Let us ask at what biaxial strain in the (001) plane the strain normal to the plane of CuPd (CsCl type) equals 3.734 %, allowing a tolerance of 0.300 %. The answer comes from calculations with PBEsol, made in VASP. We are restricted to the settings -2, -1, +1 and +2 %, since these are the only ones for which calculations can be run.

At -1 %, the starting point, the result is 1.732 %. The value so far is too low. Since a crystal that is stretched in a plane usually gets thinner across it, the next setting lies on the side that corrects this, and it is -2 %. It gives 3.659 %. The target of 3.734 % is thus met within the tolerance, and the search ends.